Calculations with VASP, using PBE, are employed to determine the pressure at which the maximum atomic spin moment of FeNi3Si2 (P-3m1) equals 0.93 μB to within 0.02 μB. Calculations are, however, available only at 0, 3, 6 and 12 GPa, so the answer must be drawn from these settings alone.

We begin at 0 GPa, which gives 1.03 μB. At the extreme setting tried first, the value came out too high. This leaves only the settings on one side of it, and of these 3 GPa is the next to be tried, yielding 0.93 μB. With the target met to within the tolerance, nothing further is required.